HfBrN (Pmmn): finding the pressure that gives the wanted change in volume per atom

The task is to find the pressure that brings the change in volume per atom of HfBrN (Pmmn) to -7.786 %, within 0.400 %. Calculations with optB88-vdW in CP2K 2026.2 answer it. At present the workflow accepts just the settings 2, 4, 6 and 8 GPa.

The first run, at 2 GPa, gives -4.548 %. At the outermost setting the first run gives a value that is too high. The remaining candidates all lie on one side, and the next run, with 4 GPa, gives -7.713 %. That meets the tolerance, and the search for -7.786 % ends here.